The question here is what biaxial strain in the (100) plane brings the density of MoB (Cmcm) to 8.538 g/cm³, to within 0.008 g/cm³. Calculations with PET-MAD-S 1.6 in UPET answer it. Calculations were possible at -0.5, 0, +0.5 and +1 %, and at no other settings.

Starting at 0 % gives 8.596 g/cm³. The value so far is too high. Since stretching a crystal usually lowers its density, the next run goes to +1 %, which gives 8.490 g/cm³.

Drawing a straight line through the last two results puts the target near +0.55 %. I ran the nearest setting, +0.5 %, and got 8.543 g/cm³. That meets the target of 8.538 g/cm³ within the tolerance. The search is finished.